For K6Si2O7 (P2_1/c), the question is which biaxial strain in the (100) plane brings the density to 2.48 g/cm³, within 0.01 g/cm³. This is answered by calculations with r2SCAN in VASP. Runs are limited to 0, +1.5, +3 and +4.5 %, and no intermediate settings are available.

Starting at +1.5 %, we obtain 2.58 g/cm³. So far the value is too high. It is known that stretching a crystal usually lowers its density. The search therefore moves to +3 %, which gives 2.53 g/cm³. Drawing a straight line through the two most recent points gives about +4.5 % for the target. The closest setting we can use is +4.5 %, and it yields 2.49 g/cm³. This agrees with the target of 2.48 g/cm³ within the tolerance, and the search ends after three runs.